### Identifying a crystal with a specified band gap on the k-point mesh among crystals of space group P321

This section searches 14 crystals of space group P321 for a band gap on the k-point mesh of 0.90 eV, with a tolerance of 0.10 eV. The band gap on the k-point mesh of each candidate is computed in turn with VASP at the PBE+U level. Gaps under 0.1 eV are given as zero. From earlier calculations, the formation energy of each candidate is known. The values are given in the following table.

```json
[
  {"candidate": "MnFeAgF6", "formation energy (eV/atom)": -2.456},
  {"candidate": "LiMnAlF6", "formation energy (eV/atom)": -3.454},
  {"candidate": "LiMnInF6", "formation energy (eV/atom)": -2.963},
  {"candidate": "La3ZrFe5O14", "formation energy (eV/atom)": -2.706},
  {"candidate": "LiGaFeF6", "formation energy (eV/atom)": -2.905},
  {"candidate": "Sr3CoGe5O14", "formation energy (eV/atom)": -2.462},
  {"candidate": "La3Mn5SnO14", "formation energy (eV/atom)": -2.511},
  {"candidate": "V2Ge4Pb3O14", "formation energy (eV/atom)": -1.997},
  {"candidate": "La3VGa5O14", "formation energy (eV/atom)": -2.870},
  {"candidate": "Gd3Al5SnO14", "formation energy (eV/atom)": -3.406},
  {"candidate": "LiMnGaF6", "formation energy (eV/atom)": -3.039},
  {"candidate": "LiGaCoF6", "formation energy (eV/atom)": -2.823},
  {"candidate": "NaMn2F6", "formation energy (eV/atom)": -2.896},
  {"candidate": "Lu3VAl5O14", "formation energy (eV/atom)": -3.495}
]
```

Earlier results for crystals of space group P321 show that those with a higher formation energy mostly have a smaller band gap on the k-point mesh. This was used to guide the choice.

1. The first calculation is for LiMnAlF6 and gives 4.84 eV.
2. The value exceeds the target. Next is MnFeAgF6, whose formation energy is higher, at -2.456 eV/atom. The result is 1.84 eV.
3. A straight line through the last two results puts the target at a formation energy of about -2.143 eV/atom. Of the crystals left, V2Ge4Pb3O14 comes nearest, at -1.997 eV/atom, and gives 0.84 eV.

This is the crystal being searched for, and the search ends after three runs.